Exercise: search 9 crystals of two elements for a density of 8.2 g/cm³. The tolerance is 0.3 g/cm³. We calculate one candidate at a time with r2SCAN in the unnamed code.

We already have the mean atomic mass for each crystal. It is shown in the table.

```
candidate   structure  mean atomic mass (u)
AgMo3            Cmmm                  98.9
Ge3Sn             R3m                  84.1
IrP3             Im-3                  71.3
SnC7             P3m1                  25.3
CdPt3      Cu3Au type                 174.4
LaCu5          P6/mmm                  76.1
HfC         rock salt                  95.3
Mg7Cd           P-6m2                  35.3
AlRh        CsCl type                  64.9
```

Earlier results give us a guide for crystals of two elements. The mean atomic mass and the density mostly rise together in them. So a higher mean atomic mass points to a higher density. A first calculation for HfC yields a density of 12.7 g/cm³. Too high. Next comes AlRh, with a lower mean atomic mass of 64.9 u. It yields 8.2 g/cm³. The value matches the target within the tolerance. This crystal is the one sought, found after two runs.